A crystal with a chosen maximum zone-centre phonon frequency without LO shift among crystals that contain titanium

I looked for a crystal with a maximum zone-centre phonon frequency without LO shift of 367.42 cm⁻¹, within 20.00 cm⁻¹, among 10 crystals that contain titanium, working through them one at a time with MACE-MPA-0 in MACE.

From earlier calculations, the volume per atom of each candidate is already known, as the table below shows.

```
candidate	volume per atom (Å³)
Ba3TiSn2O9 (P4/mmm)	14.11
Hf3Ti2O10 (I4/mmm)	10.32
TiZnCu2Te4 (Aem2)	28.55
EuTi2PbO6 (P4/mmm)	12.37
HfTiC2 (P4/nmm)	11.55
BaSr2Ti3O9 (P-3m1)	12.55
Hf3TiC4 (Cmmm)	12.07
ZrHf2TiN4 (P2/m)	11.38
TiWSi2Ge2 (P4mm)	14.62
Ti3Co3Si2Ge (P-6)	13.23
```

In earlier results for crystals that contain titanium, the ones with a larger volume per atom mostly have a lower maximum zone-centre phonon frequency without LO shift, so I picked candidates with that in mind.

My first choice was TiZnCu2Te4, and its maximum zone-centre phonon frequency without LO shift turned out to be 245.34 cm⁻¹. Since the result was below the target, I moved to TiWSi2Ge2, with a smaller volume per atom of 14.62 Å³, and got 296.18 cm⁻¹. This was too low, which called for a smaller volume per atom. I chose BaSr2Ti3O9 at 12.55 Å³, and the result was 771.28 cm⁻¹. A linear estimate from the last two results gives a volume per atom of roughly 14.31 Å³, so I took Ba3TiSn2O9, the nearest of those left at 14.11 Å³, and got 649.37 cm⁻¹. No match turned up. Based on the rule behind the search and on what we have so far, the volume per atom of the crystal we are after ought to lie between 14.11 Å³ and 14.62 Å³. The untried candidates all fall outside that range, so the search stops here, with TiWSi2Ge2 at 296.18 cm⁻¹ as the closest result.